Which of the 17 crystals of space group P2/m has a maximum zone-centre phonon frequency without LO shift of 222.4 cm⁻¹, give or take 30.0 cm⁻¹? I checked one candidate at a time with PET-OMat-S calculations in UPET. Here are the known values of the mean atomic mass for all the candidates.

```
candidate    mean atomic mass (u)
ZrTi2WN4                    53.35
MnFe2Co                     56.39
WTeO6                       50.93
Ca3Mg3N4                    24.92
In6CoCu2Pd3                 99.52
MnMoB8                      23.74
Ge3C                        57.48
Mn3Ni2Pd                    64.77
VCuCl2F                     40.88
Al3Ga3Fe2                   50.23
Nb6CN5                      53.29
Al3Co2Ag                    51.11
TiNi2RuSi8                  40.92
NaCrMoS4                    42.74
CoPtRu2Si8                  56.74
TaMo7                      106.57
CaGa2C2                     40.71
```

Earlier results for crystals of space group P2/m show that those with a higher mean atomic mass mostly have a lower maximum zone-centre phonon frequency without LO shift, so I used that to guide the choice.

TiNi2RuSi8 came first and gave 415.5 cm⁻¹. With the result too high, Ge3C came next because of its higher mean atomic mass (57.48 u). It gave 867.4 cm⁻¹. With Ge3C, the value went the wrong way despite the rule of thumb. The mean atomic mass evidently isn't the whole story. Since the result was too high, I moved to a crystal with a higher mean atomic mass, TaMo7 (106.57 u), and got 249.7 cm⁻¹. That puts it within the tolerance, so I stopped the search with this crystal.